At which share of Sc replaced by Al does the maximum zone-centre vibration frequency of YSc4N5 (I4/m) reach 601.96 cm⁻¹, within 5.00 cm⁻¹? This was determined with SevenNet-0 calculations in SevenNet 0.13.0. Runs are restricted to 25, 50, 75 and 100 %.

A value of 755.97 cm⁻¹ is obtained in the first run, at 100 %. At the outermost setting the value already exceeded the target, which leaves settings on one side only. Of these, 50 % is run next, with a result of 617.40 cm⁻¹. Still short of the target, the search continues further on at 25 %, where the result is 590.91 cm⁻¹. Between the adjacent settings 25 % and 50 % the results enclose 601.96 cm⁻¹ without either lying within the tolerance. A linear estimate between them gives about 35 %. The closest of the computed results is 590.91 cm⁻¹, obtained for 25 %.

In the table that follows, each run mentioned above appears in the order in which it was performed.

<table>
<tr><th>share replaced (%)</th><th>max. vibration at Γ (cm⁻¹)</th></tr>
<tr><td>100</td><td>755.97</td></tr>
<tr><td>50</td><td>617.40</td></tr>
<tr><td>25</td><td>590.91</td></tr>
</table>